Using PBEsol in Quantum ESPRESSO, I searched for the strain along [0001] under uniaxial stress at which the mean nearest-neighbour distance of ZnTe (wurtzite) equals 2.6195 Å, within a tolerance of 0.0010 Å. Only the settings -3, -2, -1 and 0 % can be run, and no values in between.

I began at -2 %, which gave 2.6089 Å. With the result too low, I relied on the fact that stretching a crystal usually moves its atoms apart. That points towards -1 %, which gave 2.6195 Å. With this result the target is met within the tolerance, after two runs.